**Finding a crystal with a given density among crystals that contain molybdenum**

Among 10 crystals that contain molybdenum, we look for one with a density of 13.0 g/cm³, within 0.2 g/cm³. The density is calculated for one candidate at a time with PET-MAD-S 1.6 in UPET 0.3.1. We already know the mean atomic mass of all candidates. The table lists it.

```
candidate,mean atomic mass (u)
Nb2W2Mo (C2/m),130
MoGe2 (I4/mmm),80
TiMo3N4 (P2/m),49
Nb4MoN5 (Immm),54
MoSi3C4 (P3m1),29
MoB2 (P6_3/mmc),39
TiTaMo4 (Cmmm),102
VMoSi3Ge (Amm2),51
MoAs (P6_3/mmc),85
Nb3Mo5N8 (Cm),54
```

Earlier results for crystals that contain molybdenum show that those with a higher mean atomic mass mostly have a higher density as well. This trend guides the choice among the candidates. For MoAs, tried first, the density is 8.7 g/cm³. The result is below the target. Turning to a crystal with a higher mean atomic mass, we pick Nb2W2Mo (130 u) and get 12.9 g/cm³. This result is within the tolerance, and so this crystal is the answer to the search.